The question is which biaxial strain in the (001) plane brings the mean nearest-neighbour distance of Si5C3 (P-43m) to 1.9848 Å, within 0.0030 Å. It is answered with PET-OMat-S in UPET 0.3.1. Values are available at -3, -1.5, 0, +1.5 and +3 %. Other settings have no entries.

At 0 %, the first run gives 1.9982 Å. So far the result is too high. We know that stretching a crystal usually moves its atoms apart. This points to −3 %, which gives 1.9697 Å. A linear estimate places the target at about −1.4 %. So the next run is at −1.5 %, which gives 1.9839 Å. The result is within the tolerance, so no further run is needed.